For Ti2SiSnO8 (Pmmm), the aim was to find the pressure at which the lattice parameter b came to 6.384 Å, to within 0.006 Å. This was done by calculations with rigid-ion Morse, using LAMMPS 22 Jul 2025. Calculations could be performed at 0, 4, 8 and 16 GPa, and at these settings alone.

The search began at 0 GPa, where the value came out at 6.418 Å.

The value obtained so far was too high. Since pressure usually shortens the lattice parameters, the next run used 4 GPa, which gave 6.382 Å.

The result was therefore close enough to the target of 6.384 Å, and no further runs were made.